The task is to find the biaxial strain in the (0001) plane at which HgZnTe2 (R3m) has a strain normal to the plane of 0.7 %. A result within 0.1 % counts. We use r2SCAN+SOC in the unnamed plane-wave code. Our choice is limited to -2, -1, +1 and +2 %. Any other setting is outside what we can compute.

First try: +2 %. This gives −1.4 %.
So far the value is too low. Since a crystal that is stretched in a plane usually gets thinner across it, the search moves to −1 %. That run gives 0.7 %.
That is within the tolerance, so the search ends.